## Picking out one of the crystals of space group Pm-3m by its Young's modulus

Goal: find, among 10 crystals of space group Pm-3m, a crystal with a Young's modulus of 56.95 GPa, within 10.00 GPa. We run SevenNet-0 in SevenNet 0.13.0 on one candidate at a time.

From earlier calculations we already know the mean nearest-neighbour distance for every candidate. The table lists them.

```
candidate  mean nearest-neighbour distance (Å)
Ti4C3N                                  2.1548
Hf3AlC                                  2.4295
TiGa3N4                                 2.1399
Mg3CdN                                  2.3892
Pb4Se3S                                 3.0838
Sn                                      3.0906
Gd3TiC                                  2.7107
Sn4As3P                                 2.8853
LiPd2Bi                                 2.7110
ScGa3N4                                 2.1768
```

Here's a helpful pattern: among crystals of space group Pm-3m, the mean nearest-neighbour distance and the Young's modulus tend to move in opposite directions. A larger mean nearest-neighbour distance mostly means a lower Young's modulus. Starting with Hf3AlC, the result is 121.60 GPa. Too high. Next is Gd3TiC, whose mean nearest-neighbour distance is larger at 2.7107 Å, and it gives 79.22 GPa. From a straight line through the last two results, the target sits at about 2.8585 Å in mean nearest-neighbour distance. Nearest of the remaining candidates is Sn4As3P (2.8853 Å), which gives 68.96 GPa. The linear estimate from the last two results says mean nearest-neighbour distance should be about 3.0897 Å. We take Sn, with 3.0906 Å, the closest left, and get 45.80 GPa. Fitting a straight line through the last two results, we'd want a mean nearest-neighbour distance of roughly 2.9918 Å. Pb4Se3S comes closest among the rest at 3.0838 Å. It gives 51.83 GPa. That matches the target of 56.95 GPa within the tolerance, so this crystal is the one we wanted.